## Matching a desired formation energy within crystals of space group I-4m2

Among 12 crystals of space group I-4m2, we seek one with a formation energy of -2.54 eV/atom to within 0.10 eV/atom, calculating the formation energy with SevenNet-l3i5 in SevenNet for one candidate at a time. Earlier calculations provide the volume per atom for every candidate, as summarised in the following table.

```
candidate   volume per atom (Å³)
Al3In2As5                   26.0
PrGa3Pt                     19.6
LuNbSiGeO8                  11.6
ErNbO4                      15.0
In3SbAs2                    31.9
ZrHfTi2O8                   12.5
BaMnCoAs2                   20.6
Si2Ge3C                     18.5
AlIn2As3                    27.6
LaNbSiGeO8                  12.6
MgZn2Te3                    31.2
Si2Ge3Sn                    24.2
```

For crystals of space group I-4m2, earlier data suggest that the formation energy is mostly higher where the volume per atom is larger, which is used to direct the search. We begin with BaMnCoAs2, for which the formation energy is -0.62 eV/atom. The result is above the target, so LuNbSiGeO8, with a smaller volume per atom of 11.6 Å³, is calculated next and gives -2.60 eV/atom. This crystal thus satisfies the target, and the search ends after two runs in total.